## Finding a crystal with a set Fermi velocity among crystals of three elements

Which of 14 crystals of three elements had a Fermi velocity of 3.14 ×10⁵ m/s, within 0.20 ×10⁵ m/s? We calculated one candidate after another with PBE in SIESTA.

Earlier calculations had given the mean nearest-neighbour distance for every candidate, as listed below.

| candidate | mean nearest-neighbour distance (Å) |
|---|---|
| LiNi2Sn (Heusler) | 2.6147 |
| ZrWGe2 (P-6m2) | 2.6146 |
| NaLiO2 (P4/mmm) | 2.2585 |
| CuAgPd2 (Heusler) | 2.7092 |
| TiRu2W (P4/mmm) | 2.6562 |
| NiPtMo2 (P2/m) | 2.6795 |
| Li2LaSn (Heusler) | 3.0579 |
| CoCuPt (P3m1) | 2.5704 |
| KVO2 (P4/mmm) | 2.2716 |
| HfMoC (P3m1) | 2.1901 |
| TiTaSi2 (R-3m) | 2.5549 |
| Cd2SbBr (R-3m) | 2.9910 |
| MnFeNi2 (Pmmm) | 2.5196 |
| PtTeSe (P3m1) | 2.6507 |

Earlier results for crystals of three elements showed that those with a larger mean nearest-neighbour distance mostly had a higher Fermi velocity, and this guided the choice.

First, HfMoC was calculated and gave 2.12 ×10⁵ m/s. Too low: the next choice was NaLiO2, whose mean nearest-neighbour distance was larger at 2.2585 Å. The result was 1.14 ×10⁵ m/s. Contrary to the rule of thumb, NaLiO2 took the result further from the target. The mean nearest-neighbour distance alone did not decide the outcome, and we continued. To bring the value up, we picked TiTaSi2, with a larger mean nearest-neighbour distance of 2.5549 Å, and obtained 3.97 ×10⁵ m/s. The linear estimate pointed to a mean nearest-neighbour distance of about 2.4680 Å. Among the remaining candidates, MnFeNi2 was nearest with 2.5196 Å, and it gave 3.26 ×10⁵ m/s. That matched the target of 3.14 ×10⁵ m/s, so the search stopped after four runs.